At which pressure does the volume per atom of Sr2Al5Ga3 (P2) come to 20.515 Å³, within 0.070 Å³? I settle this with PET-OMat-S calculations in UPET 0.3.1. My calculations are restricted to the settings 0, 1, 2, 3 and 4 GPa, so I cannot evaluate any value in between.

I start at 3 GPa. The result is 20.873 Å³.

The last run left the value too high. Given that pressure lowers the volume per atom, the next setting should be 4 GPa. With it I get 20.563 Å³. This is within the tolerance, so I stop here.